The question is which biaxial strain in the (0001) plane brings the minimum direct gap of Si4Ge (R-3m) to 1.285 eV, within 0.010 eV. Calculations with PBEsol in SIESTA 5.4.2 answer it. All crystal structures come from an earlier relaxation with PBE. The set of possible settings is limited to -1.5, -1, -0.5 and 0 %.

The first run, at 0 %, gives 1.156 eV. The first setting lay at the edge of the range. The resulting value was too low. The search could only continue in one direction. It continued with −1 %. The value there is 1.291 eV. The value falls inside the tolerance. The search took two runs in all.